The question is which of 13 crystals of space group P4mm has a minimum direct gap of 2.3 eV, within 0.1 eV. The minimum direct gap is calculated for one candidate at a time with rVV10 in VASP.

Earlier calculations provide the mean nearest-neighbour distance for every candidate. These values are given in the following table.

```
candidate,mean nearest-neighbour distance (Å)
SrTi2PbO6,2.0795
PbZrO3,2.1630
ZnPbO2,2.1434
MgSn3O4,2.1683
ZnSnO2,2.0955
In2CdSnO4,2.2347
GeSnO2,2.1643
BaSnO2,2.3798
SnPbO3,2.1732
MgGe2SnO4,2.0913
CdSnO2,2.2544
ZrHfPb2O6,2.1586
SnPbO2,2.2839
```

Earlier results for crystals of space group P4mm show that those with a larger mean nearest-neighbour distance mostly have a smaller minimum direct gap. This guides the choice of candidates. The first candidate is ZnSnO2, with a calculated minimum direct gap of 1.8 eV. Since the value falls short of the target, the next candidate should have a smaller mean nearest-neighbour distance. The calculation for SrTi2PbO6, whose mean nearest-neighbour distance is 2.0795 Å, gives 2.4 eV. The result matches the target of 2.3 eV within the tolerance, so this crystal is the one sought, found after two runs.